Which of 8 films that contain tellurium reaches an ionisation energy of 5.070 eV, within 0.020 eV? To answer this, the ionisation energy is calculated with PBE in SIESTA 5.4.2, one candidate after another. The crystal structures used in these calculations had previously been relaxed with LDA. The band gap of each candidate, known from earlier calculations, is listed in the following table.

```
candidate,crystal structure,film,band gap (eV)
Ge2SnTe2Se(11-20),P3m1,8.3 Å,0.6
Pt2TeSeS2(010),Cm,3.8 Å,0.5
Zn2CdHg2Te5(010),Cm,8.8 Å,1.6
ZnTe(110),zinc blende,8.5 Å,2.4
Sb4Te5Se(110),C2/m,7.1 Å,0.5
ZnHgTeSe(11-20),R3m,6.4 Å,1.6
Ga2GeTe(11-20),R3m,4.2 Å,1.2
MgCdTe2(11-20),P3m1,9.1 Å,2.4
```

For films that contain tellurium, earlier results indicate that a larger band gap mostly comes with a higher ionisation energy. This relation is used to direct the search. The search opens with Pt2TeSeS2(010), for which the ionisation energy comes to 4.793 eV. With the value too low, the next choice is Ga2GeTe(11-20), which has a larger band gap of 1.2 eV and gives 4.900 eV. The result lies below the target, so the next candidate should have a larger band gap. This is Zn2CdHg2Te5(010), whose band gap is 1.6 eV, and it yields 4.973 eV. Since this is too low, a crystal with a larger band gap is taken next: ZnTe(110), with a band gap of 2.4 eV, which gives 5.057 eV. It follows that this is the crystal being looked for, found after four runs.